Screening crystals that contain tellurium by isotopically pure lattice thermal conductivity at 300 K

The question was which of 9 crystals that contain tellurium has an isotopically pure lattice thermal conductivity at 300 K of 2.17 W/(m K), to within 0.30 W/(m K). I calculated the isotopically pure lattice thermal conductivity at 300 K for one candidate at a time with PET-OMat-S+D3(BJ) in UPET 0.3.1. Earlier calculations already give us the Debye temperature for every candidate, listed here:

| candidate | elastic Debye temperature (K) |
|---|---|
| MgCu2GeTe4 (I-42m) | 199 |
| Zn2HgTe2Se (I-4m2) | 190 |
| Mg3TeSe2 (I-4m2) | 211 |
| Zn2TeS (P3m1) | 244 |
| Cu2HgGeTe4 (I-42m) | 179 |
| Zn3TeS2 (P3m1) | 281 |
| AlAgHg2Te4 (I-42m) | 151 |
| TlAgHg2Te4 (I-42m) | 134 |
| Zn2TeSe (I-42d) | 236 |

For crystals that contain tellurium, previous results suggest that where the Debye temperature is higher, the isotopically pure lattice thermal conductivity at 300 K is mostly higher too. I let that guide the search.

Zn3TeS2 was calculated first and gave an isotopically pure lattice thermal conductivity at 300 K of 8.20 W/(m K).

That is too high, so the next candidate had a lower Debye temperature: Mg3TeSe2, at 211 K. It gave 7.24 W/(m K).

Since the result is above the target, I picked AlAgHg2Te4, whose Debye temperature is lower, at 151 K. It came out at 0.65 W/(m K).

A straight line through the last two results puts the target at a Debye temperature of about 165 K. Of those left, Cu2HgGeTe4 comes nearest with 179 K, and it gave 2.02 W/(m K).

This crystal fits the target, so no further candidates needed checking.